We want to find, among 13 crystals of space group P3m1, one with a maximum zone-centre phonon frequency without LO shift of 714 cm⁻¹ (within 20 cm⁻¹). Each candidate is calculated in turn using PBEsol in the unnamed code. Earlier calculations give the bulk modulus for every candidate, listed below.

| candidate | bulk modulus (GPa) |
|---|---|
| ZrHf2VN4 | 278.3 |
| TiZnN2 | 214.5 |
| Ta3NbN2 | 276.0 |
| Nb2WCN2 | 353.5 |
| HfMoCO | 264.6 |
| Al3GaIn2Sb6 | 48.6 |
| InAgSe2 | 50.6 |
| Zr2NbCN2 | 277.9 |
| Ta3WC2 | 286.2 |
| Al2Ga4As3P3 | 77.1 |
| Ga3SbAs2 | 61.3 |
| HfTaNbC3 | 303.5 |
| In2Cu2Au | 105.8 |

In crystals of space group P3m1, the bulk modulus and maximum zone-centre phonon frequency without LO shift have tended to move together in earlier results: a higher bulk modulus mostly means a higher maximum zone-centre phonon frequency without LO shift. That guides the search.

First up is Zr2NbCN2, and its maximum zone-centre phonon frequency without LO shift is 614 cm⁻¹. The value is below the target. A crystal with a higher bulk modulus is needed, so I took HfTaNbC3 (bulk modulus of 303.5 GPa), and it gives 656 cm⁻¹. A straight line through the last two results puts the target at a bulk modulus of about 338.9 GPa. Of the remaining candidates, Nb2WCN2 is closest, at 353.5 GPa, and it gives 711 cm⁻¹. This crystal matches the target within tolerance, which ends the search.